To find which of 14 crystals that contain cobalt reaches a band gap of 1.334 eV within 0.200 eV, we ran HSE06 calculations in VASP 6.6.1, one candidate at a time. All calculations started from structures that had been relaxed with PBE.

The mean atomic mass was already known for every candidate and is listed below.

| candidate | mean atomic mass (u) |
|---|---|
| Sr2MnCoO5 (P4/mmm) | 41 |
| CoTe2 (Pnnm) | 105 |
| Co2CuS4 (spinel) | 44 |
| YCoO3 (Pnma) | 39 |
| CoCu2SnSe4 (C2) | 78 |
| Li6CoO4 (P4_2/nmc) | 15 |
| AlCo4CuSe8 (F-43m) | 68 |
| Zr2Co2BiSb (P-4m2) | 105 |
| Cd3CoS4 (Amm2) | 66 |
| Li2NbCo3O8 (R-3m) | 29 |
| CoSbS (P2_13) | 71 |
| CoH2SeO5 (C2/c) | 24 |
| MgCo2O4 (spinel) | 29 |
| InCo3SnS2 (R-3m) | 68 |

Among crystals that contain cobalt, a higher mean atomic mass had mostly gone with a smaller band gap in earlier results, and we chose candidates accordingly.

1. The search began with Li2NbCo3O8. Its band gap was 3.597 eV.
2. This was too high, so a crystal with a higher mean atomic mass came next: CoSbS, whose mean atomic mass is 71 u. It gave 1.317 eV.

It was within the tolerance, so this crystal was the one sought and the search stopped.